Calculations with r2SCAN in VASP were used to find the biaxial strain in its plane that brought the mean nearest-neighbour distance of Mn2AsPS6 (single layer) to 2.2457 Å, within 0.0020 Å. The runs were limited to 0, +1.5, +3 and +6 %. No other settings were possible.

Started at +6 %. Result: 2.2818 Å. The value so far was too high. Since stretching a crystal usually moves its atoms apart, the next run used +1.5 %, on the side this pointed to, and gave 2.2573 Å. From a straight line through the last two points, the target lay at about -0.6 %. At 0 %, the nearest available setting, the result was 2.2463 Å. That met the target within the tolerance. The search was closed after three runs.